We search 8 crystals that contain selenium for a mean nearest-neighbour distance of 2.787 Å, allowing 0.010 Å. The candidates are calculated one after another with PBE+D3(BJ), using VASP. Below, each candidate is listed with its mean atomic mass, which is known beforehand.

| candidate | structure | mean atomic mass (u) |
|---|---|---|
| LiHf2CuSe5 | Cmcm | 91 |
| Bi3AsSe6 | Cm | 118 |
| Nb2SeS3 | P-3m1 | 60 |
| ZrWSe2S2 | Pm | 83 |
| Ga3TeSe2 | Cm | 82 |
| As2Te2Se | R3m | 97 |
| Ga2TeSe | R3m | 87 |
| VWMo2Se8 | P-6m2 | 88 |

The choice is guided by earlier results for crystals that contain selenium, in which a higher mean atomic mass mostly comes with a larger mean nearest-neighbour distance.

We begin with Ga2TeSe. Its mean nearest-neighbour distance comes out as 2.513 Å.

To bring the value up, we pick a crystal whose mean atomic mass is higher: Bi3AsSe6, at 118 u. The result is 2.790 Å.

This crystal meets the target of 2.787 Å within the tolerance, so it is the one we wanted.